Finding the biaxial strain in the (0001) plane that gives ScAlO3 (R3c) a target band gap

The question here is which biaxial strain in the (0001) plane brings the band gap of ScAlO3 (R3c) to 6.2 eV within 0.1 eV, and we address it with HSEsol in VASP. All structures had previously been relaxed with PBEsol, a different method from the one used for the properties. Runs were possible at -1.5, 0, +1.5 and +3 % and at no other settings, which limits the question to these points.

A first calculation at 0 % gives 6.6 eV.

The result lies above the target, and with only one run the direction is unknown, so a second run follows at +1.5 %, giving 6.4 eV.

From the last two runs, a linear estimate puts the target at roughly +3.0 %. At +3 %, the closest setting available, the result is 6.2 eV.

This lies within the tolerance, so the search ends here.

For reference, the runs discussed so far are gathered below in the sequence in which they were performed.

<table>
<tr><th>strain (%)</th><th>band gap (eV)</th></tr>
<tr><td>0</td><td>6.6</td></tr>
<tr><td>1.5</td><td>6.4</td></tr>
<tr><td>3</td><td>6.2</td></tr>
</table>